Calculations with PET-OMAD-S in UPET, one candidate at a time, are to find which of 9 crystals of space group R3m has an elastic constant C44 of 34 GPa within 2 GPa. For each candidate the volume per atom is known from earlier calculations and appears in the following table.

```json
[
  {"candidate": "Ga7As5P2", "volume per atom (Å³)": 21.93},
  {"candidate": "SiGe2Pb", "volume per atom (Å³)": 26.08},
  {"candidate": "HfVMoC2", "volume per atom (Å³)": 11.78},
  {"candidate": "Si6SnC", "volume per atom (Å³)": 18.60},
  {"candidate": "GaInAsN", "volume per atom (Å³)": 18.71},
  {"candidate": "Ga3In2As4P", "volume per atom (Å³)": 24.37},
  {"candidate": "NbVCO", "volume per atom (Å³)": 10.06},
  {"candidate": "Mg2BeCd2Te5", "volume per atom (Å³)": 31.37},
  {"candidate": "ZnCd2HgSe2S2", "volume per atom (Å³)": 25.08}
]
```

The choice is guided by earlier results for crystals of space group R3m, in which the elastic constant C44 is mostly lower where the volume per atom is larger.

For HfVMoC2, the first candidate, the elastic constant C44 comes out as 76 GPa. Since the result is too high, ZnCd2HgSe2S2 is taken next, with its larger volume per atom of 25.08 Å³. It gives 15 GPa. The last two results, joined by a straight line, point to a volume per atom of about 20.94 Å³. Of the remaining crystals, Ga7As5P2, with 21.93 Å³, is closest and gives 33 GPa. This crystal matches the target, and the search ends here.